**Screening crystals that contain magnesium for a given minimum optical phonon frequency**

This section looks for a crystal among 12 crystals that contain magnesium whose minimum optical phonon frequency is 57.55 cm⁻¹, give or take 6.00 cm⁻¹. Candidates are calculated one by one with WC in SIESTA. Earlier calculations give the bulk modulus of each candidate, as listed below.

```
candidate                  bulk modulus (GPa)
MgZnSe2 (Pmn2_1)                         55.1
Mg5Cd3Se8 (P222)                         53.0
MgHgTe2 (P3m1)                           38.1
CaMg2Bi2 (P-3m1)                         38.6
Mg2HgTe2Se (P3m1)                        41.5
MgPd (P4/mmm)                           103.5
MgHgSe2 (P3m1)                           48.4
Mg3HgF8 (C2/m)                           72.8
Mg3SO2 (P-3m1)                          115.7
MgAlSi (P4/nmm)                          65.1
MgZnO2 (Pmn2_1)                         109.6
MgAuF3 (cubic perovskite)                93.3
```

Among crystals that contain magnesium, earlier results indicate that the bulk modulus and the minimum optical phonon frequency tend to rise together. This is used to guide the choice.

1. Starting with MgZnO2, the calculation gives 94.29 cm⁻¹.
2. Since the result is above the target, the next candidate should have a lower bulk modulus. We pick MgAuF3 (93.3 GPa), which gives 89.72 cm⁻¹.
3. That is too high, so we turn to a crystal with a lower bulk modulus: Mg3HgF8, whose bulk modulus is 72.8 GPa. It gives 53.31 cm⁻¹.

This is the crystal we were looking for, so the search stops here.